Among 12 crystals of space group I4mm that contain fluorine, one is sought whose formation energy equals -2.082 eV/atom to within 0.070 eV/atom. Candidates are calculated one by one with PBEsol in VASP 6.6.1.

The table gives the known mean atomic mass for every candidate.

| candidate | mean atomic mass (u) |
|---|---|
| RbTlNiF4 | 60.65 |
| Cs2MnHF5 | 46.31 |
| KNaFeF4 | 27.70 |
| KNaNiF4 | 28.11 |
| Hg2IF | 136.77 |
| KMnTlF4 | 53.49 |
| LiTlNiF4 | 49.43 |
| CsKMnF4 | 43.28 |
| Cs2MnH5F | 38.31 |
| Sr4Cu4Se2SOF4 | 55.42 |
| NaTlNiF4 | 51.72 |
| KNaMgF4 | 23.20 |

For crystals of space group I4mm that contain fluorine, earlier results indicate that the formation energy is mostly higher where the mean atomic mass is higher. This serves as a guide.

Cs2MnHF5 is calculated first and gives a formation energy of -2.330 eV/atom. The result falls short of the target. The next candidate should have a higher mean atomic mass, and Sr4Cu4Se2SOF4, at 55.42 u, is chosen. It yields -2.059 eV/atom. This is the crystal sought. The search ends after two runs.